Candidates: 11 crystals that contain silver. Target band gap: 0.59 eV, within 0.09 eV. Method: PBE in Quantum ESPRESSO 7.5, one candidate at a time. The mean nearest-neighbour distance of every candidate is known from earlier calculations. It is listed below.

| candidate | structure | mean nearest-neighbour distance (Å) |
|---|---|---|
| LiAgCO3 | Pm | 1.54 |
| Li2Ag | R3m | 2.79 |
| Sr2GaAgO4 | P4/mmm | 2.15 |
| CuAgHgI4 | P222 | 2.70 |
| ZrAg | P4/nmm | 2.93 |
| AgNbO3 | R-3 | 2.01 |
| K3AgSe2O8 | P-3m1 | 1.95 |
| AgW2 | Fmmm | 2.72 |
| Ca2AgGe | P4/mmm | 3.17 |
| MgAg3 | Cu3Au type | 2.94 |
| Na7AgO4 | R-3m | 2.15 |

For crystals that contain silver, mean nearest-neighbour distance and band gap tend to move in opposite directions. Earlier results show a larger mean nearest-neighbour distance mostly paired with a smaller band gap. This steers the choice.

The opening candidate, ZrAg, yields 0.00 eV. The value lies below the target. A candidate with a smaller mean nearest-neighbour distance is needed. CuAgHgI4, at 2.70 Å, gives 0.56 eV. This is the crystal sought. The search ends.